**The lattice parameter a of La2CoNi (R3m) as a function of the pressure**

The question is at which pressure the lattice parameter a of La2CoNi (R3m) reaches 3.98 Å, within 0.01 Å. Calculations with rev-vdW-DF2 in CP2K 2026.2 provide the answer. Only the settings 0, 2, 4 and 6 GPa can be examined, as the runs are restricted to these values.

The search begins at 0 GPa, where the value is 4.01 Å. Because pressure usually shortens the lattice parameters, a result that is too high points to the side of the range where 2 GPa lies, and the run at that setting gave 3.98 Å. That result falls within the tolerance, which brought the search to an end.